Using PBEsol in VASP 6.6.1, we look for the pressure that brings the mean nearest-neighbour distance of VMo4Si10 (I4/mmm) to 2.5490 Å, within 0.0010 Å. Keep in mind that the settings are fixed in advance. Only 0, 2.5, 5 and 7.5 GPa can be used.

The search begins with a run at 0 GPa, which gives 2.5678 Å. At this point the value is too high. It is known that pressure usually brings the atoms closer together, so the search moves to 2.5 GPa. The result there is 2.5581 Å. From the last two runs, a linear estimate gives about 4.8 GPa. The run at 5 GPa, the nearest setting available, yields 2.5490 Å. That is close enough to 2.5490 Å, and no further runs are needed.